Searching crystals that contain tantalum for a wanted bulk modulus

To find which of 8 crystals that contain tantalum has a bulk modulus of 197.91 GPa within 3.00 GPa, we run PET-OMAD-S calculations in UPET, one candidate at a time. From earlier calculations, we have the following values of volume per atom for the candidates.

```json
[
  {"candidate": "Ta3Mo3C4N2", "structure": "P2", "volume per atom (Å³)": 10.514},
  {"candidate": "YTaO4", "structure": "I4_1/amd", "volume per atom (Å³)": 14.445},
  {"candidate": "Ta5SbAs3", "structure": "Cm", "volume per atom (Å³)": 18.661},
  {"candidate": "Ta2NbMoP4", "structure": "Pmm2", "volume per atom (Å³)": 15.103},
  {"candidate": "TaNb2MoC2", "structure": "P3m1", "volume per atom (Å³)": 13.345},
  {"candidate": "Hf4TiTa5Si6", "structure": "P3", "volume per atom (Å³)": 16.480},
  {"candidate": "Ta6GaPt", "structure": "Pm-3", "volume per atom (Å³)": 16.840},
  {"candidate": "ZrTa3Si4C8", "structure": "I-4m2", "volume per atom (Å³)": 12.420}
]
```

For crystals that contain tantalum, a larger volume per atom has mostly gone along with a lower bulk modulus in earlier results. That trend guides which candidate to try.

We begin with Ta5SbAs3, whose bulk modulus comes out as 120.94 GPa. The value falls short, so we move to Ta2NbMoP4, with a smaller volume per atom of 15.103 Å³, and obtain 196.87 GPa. That makes it the crystal the search was after, and it ends after two runs.